Using PBEsol in the unnamed plane-wave code, we calculate the longitudinal speed of sound of 13 crystals of space group Pm that contain oxygen one by one until one reaches 4.9 km/s, within 0.2 km/s. For each candidate, the volume per atom is already known from previous calculations:

```
candidate,volume per atom (Å³)
Bi4IBr3O4,22.34
BiSbAs2O8,14.72
Lu3YO6,12.69
Mg4ZnCdO6,10.05
Al2Cu2S3O,14.91
Li6AsPO8,10.04
HfGeSn2O8,13.05
MgZnBi4O12,13.35
WMoSn2O10,16.09
TaSbO5,13.74
TaNbV2O10,12.92
LaLu2YO6,13.60
Mg2ZnCdO4,12.83
```

For crystals of space group Pm that contain oxygen, previous results suggest a simple guide: where the volume per atom is larger, the longitudinal speed of sound is mostly lower. The candidates are picked with this in mind.

For Mg2ZnCdO4, the first candidate, the calculated longitudinal speed of sound is 5.9 km/s. Since the result lies above the target, we turn to a crystal with a larger volume per atom. This is BiSbAs2O8, at 14.72 Å³, and it gives 3.6 km/s. A linear estimate through the last two results gives a volume per atom of about 13.65 Å³. Next is LaLu2YO6, with 13.60 Å³, the closest among the remaining candidates. The result is 5.0 km/s. This crystal is the one that was looked for, so the search ends here.